Among 10 crystals that contain magnesium, which has an effective electron mass of 0.31 mₑ, within 0.04 mₑ? To find out, we calculated the effective electron mass of one candidate at a time with PBEsol in GPAW 26.7.0.

From earlier calculations, the minimum direct gap of each candidate is known. We list these values here.

\begin{tabular}{lr}
\hline
candidate & minimum direct gap (eV) \\
\hline
K2MgC2O6 (R-3m) & 4.1 \\
Mg2SiSnN4 (I-4) & 2.4 \\
Mg3HgSe2S2 (Cmm2) & 1.5 \\
MgZnSi2N4 (Pc) & 4.0 \\
Mg2GeSnO6 (Cm) & 0.6 \\
MgZnGe2O6 (R3) & 3.0 \\
RbMgInP2 (P-4m2) & 1.0 \\
MgHfTa2O8 (P2) & 3.9 \\
Mg2SiO4 (spinel) & 4.9 \\
Mg2CrMoO8 (Amm2) & 2.6 \\
\hline
\end{tabular}

The choice is guided by earlier results for crystals that contain magnesium: those with a larger minimum direct gap mostly also have a larger effective electron mass.

1. The first candidate is Mg3HgSe2S2, whose effective electron mass comes out as 0.17 mₑ.
2. The value lies below the target. A crystal with a larger minimum direct gap is therefore next: Mg2SiSnN4, whose minimum direct gap is 2.4 eV. It gives 0.26 mₑ.
3. The linear estimate based on the last two results is a minimum direct gap of about 2.9 eV. We therefore calculated MgZnGe2O6, whose minimum direct gap of 3.0 eV is the closest among those left, and obtained 0.28 mₑ.

The search is complete: this is the crystal being looked for.